**Effect of strain along [001] under uniaxial stress on the effective hole mass of SnPbO2 (P4mm)**

Sought here is the strain along [001] under uniaxial stress at which SnPbO2 (P4mm) attains an effective hole mass of 2.89 mₑ, within 0.06 mₑ, as calculated with GLLB-SC in GPAW. All calculations use structures relaxed beforehand with PBE+D3(BJ). Runs are restricted to -2, -1, 0 and +2 %, and no intermediate settings can be computed.

At 0 %, the first run gives 2.17 mₑ. One run leaves the direction open, and the value is too low. The second run, at −2 %, gives 2.93 mₑ. That is close enough to 2.89 mₑ, so the search stops after two runs.